Which pressure gives RbKBrF (Pmmm) a minimum direct gap of 4.56 eV? The tolerance is 0.01 eV. Runs with PBEsol in VASP settle this. Each run must use one of the settings 0, 1, 2 and 3 GPa.

Starting at 2 GPa gives a value of 4.65 eV.

The result is too high. A second point is needed to find the direction. At 3 GPa the value is 4.72 eV.

By a linear estimate, the target lies near 0.7 GPa. The next run uses 1 GPa, which is nearest. It gives 4.56 eV.

This is close enough to the target. No further runs are needed.